The question is at which strain along [001] under uniaxial stress the density of Fe3Ni2 (C2/m) reaches 8.27 g/cm³, within 0.01 g/cm³. I answered it with PBE calculations in the unnamed code. The choice is limited to -2.25, -1.5, -0.75 and 0 %, so any answer has to be one of those.

I started at 0 %, which gives 8.24 g/cm³. At this point the result is too low. The physics helps here: stretching a crystal usually lowers its density. So -0.75 % is the sensible next step, and it returns 8.28 g/cm³. That is within the tolerance, so the search stops here. For exactly 8.27 g/cm³, interpolation between the runs gives about -0.562 %.